For MgCdSeS (P3m1), the strain along [11-20] under uniaxial stress is to be found at which the band gap equals 1.616 eV to within 0.007 eV. The question is answered by calculations with PBEsol, using SIESTA 5.4.2. No settings other than 0, +1.2, +2.4 and +3.6 % were considered in the calculations.

The search is started at 0 %, where 1.708 eV is obtained. The extreme setting used first gave too high a value. Consequently, only the settings on one side were left to be tried, and the run with +1.2 % followed, yielding 1.666 eV. A straight line through the last two runs reaches the target at about +2.6 %. The nearest available setting is +2.4 %, which gives 1.621 eV. This value lies within the tolerance, so the search was concluded after three runs.